Finding the share of Cs replaced by Rb that gives CsGaS2 (C2/c) a chosen band gap

For CsGaS2 (C2/c) we are looking for the share of Cs replaced by Rb that gives a band gap of 3.650 eV, with a tolerance of 0.008 eV. The calculations use r2SCAN in GPAW. The settings we can run are 0, 25, 50, 75 and 100 %, and those are the only ones available to us.

A first run at 25 % gives 3.704 eV.

The value is above the target, and one point doesn't show us the direction. A second run at 75 % gives 3.624 eV.

From the last two runs, a linear estimate says about 59 %. We go to 50 %, as close as we can get, and the result is 3.645 eV.

This result is close enough to the target of 3.650 eV, which ends the search.

The table below lists every run from this section, in the order we ran them.

```
share replaced (%)  band gap (eV)
25                          3.704
75                          3.624
50                          3.645
```